This search looks for the pressure that gives BiSbTe3 (P3m1) a lattice parameter c of 30.5826 Å. The tolerance is 0.0500 Å. Each run uses r2SCAN+D3(BJ) in VASP. Only 0, 0.5, 1 and 2 GPa can be used. Other settings are not available for runs.

The search starts at 0 GPa. The result is 31.1138 Å. The value so far is too high. It is known that pressure usually shortens the lattice parameters. The next setting is therefore 0.5 GPa. It gives 30.7987 Å.

The last two runs define a straight line. It meets the target near 0.84 GPa. The run is made at 1 GPa, the nearest setting, and gives 30.5493 Å. This is within the tolerance. The search ends.

All runs are collected below. The order is the order of calculation.

```
pressure (GPa)    c (Å)
0               31.1138
0.5             30.7987
1               30.5493
```